Finding a wanted transverse speed of sound among crystals of four elements

We search 14 crystals of four elements for one with a transverse speed of sound of 1.22 km/s, within 0.10 km/s. Each candidate is calculated in turn with SevenNet-l3i5 in SevenNet.

Here are the mean nearest-neighbour distances of the candidates, from calculations done before.

| candidate | mean nearest-neighbour distance (Å) |
|---|---|
| Zn6WMoN8 (Pm) | 1.947 |
| Cu2Ir2W3Mo (Pm) | 2.691 |
| ZnHg5Te3Se3 (Cm) | 2.709 |
| CaHfSO2 (P4/mmm) | 2.318 |
| MgZn2CdO4 (Amm2) | 2.016 |
| SiGe2SnO8 (Pmmm) | 1.885 |
| YScAl2O6 (R3) | 1.988 |
| RbLaHf2O6 (P4/mmm) | 2.230 |
| TaNbAsP (Cm) | 2.575 |
| LuYSi2O7 (C2/c) | 1.749 |
| Y3BiSe2O4 (Amm2) | 2.451 |
| GaCuHg2S4 (Ama2) | 2.386 |
| ZnCoPdPt (Pmm2) | 2.662 |
| Si2CSO (Cc) | 1.799 |

For crystals of four elements, earlier results suggest that as the mean nearest-neighbour distance rises, the transverse speed of sound tends to fall. That helps in choosing which candidate to try.

For LuYSi2O7, the first candidate, the transverse speed of sound is 3.52 km/s. Since the value is too high, we move to Y3BiSe2O4, which has a larger mean nearest-neighbour distance (2.451 Å). The result is 1.71 km/s. Linear estimation from the last two results points to a mean nearest-neighbour distance of about 2.641 Å. Next is ZnCoPdPt, closest at 2.662 Å, giving 1.76 km/s. The result for ZnCoPdPt moved away from the target, against the rule of thumb. So the mean nearest-neighbour distance is not all that counts. We continue the search. Since the value is too high, we move to ZnHg5Te3Se3, which has a larger mean nearest-neighbour distance (2.709 Å). The result is 1.26 km/s. This is the crystal we were after, which ends the search after four runs.